The aim is to find, among 9 crystals that contain cadmium, one with an effective electron mass of 0.13 mₑ to within 0.01 mₑ. Each candidate is calculated in turn with PW91 in GPAW 26.7.0. The crystal structures had been relaxed with PBEsol before these calculations. For each candidate, the minimum direct gap is known from earlier calculations and is shown below.

\begin{tabular}{lrr}
\hline
candidate & structure & minimum direct gap (eV) \\
\hline
Cd3PbTe2Se2 & Cm & 1.26 \\
Mg4ZnCdAs4 & Pm & 0.55 \\
Al2CdS4 & I-4 & 2.99 \\
ZnCd2Te3 & Imm2 & 0.83 \\
Al2CdTe2Se2 & C2 & 1.60 \\
Sr3CdF8 & C2/m & 5.12 \\
CaZnCd2O4 & Amm2 & 0.61 \\
BeCd3Se2S2 & P3m1 & 0.92 \\
Cd4SeS3 & P-43m & 0.92 \\
\hline
\end{tabular}

Candidates are chosen using a trend seen in earlier results for crystals that contain cadmium. Those with a larger minimum direct gap mostly show a larger effective electron mass.

The first candidate is ZnCd2Te3, and its effective electron mass comes out as 0.07 mₑ. The result falls short of the target. We move to a larger minimum direct gap and take Cd3PbTe2Se2 (1.26 eV), which yields 0.23 mₑ. This is too high, so the next candidate has a smaller minimum direct gap: BeCd3Se2S2, with 0.92 eV. It gives 0.13 mₑ. The result is close enough to 0.13 mₑ, and this crystal completes the search.